# Finding the biaxial strain in the (11-20) plane that gives CdZnS2 (P3m1) a chosen maximum zone-centre phonon frequency without LO shift

At what biaxial strain in the (11-20) plane does the maximum zone-centre phonon frequency without LO shift of CdZnS2 (P3m1) reach 471 cm⁻¹, to within 2 cm⁻¹? We answer this with Stillinger-Weber calculations in LAMMPS 22 Jul 2025. Since calculations could be done at -3, -2, -1 and 0 % only, the question must be answered among these values.

The first run, at -1 %, gives 458 cm⁻¹.

We are below the target, but one result is not enough to fix the direction. A run at -2 % gives 470 cm⁻¹. This lies within the tolerance, so 471 cm⁻¹ counts as reached after two runs in total.